The question is at which biaxial strain in the (001) plane the band gap of BaHf2SnO6 (Pmm2) reaches 3.22 eV, within 0.01 eV. I answered it with calculations using PBEsol in VASP 6.6.1. As for the grid, it covers -0.8, 0, +0.8 and +1.6 % and nothing in between, since no other settings could be run.

Starting at 0 %, the result is 3.16 eV.

To see which way to go from a value that is too low, a second run at −0.8 % is needed. It gives 3.22 eV. Close enough: the result is within tolerance, and two runs were needed in total.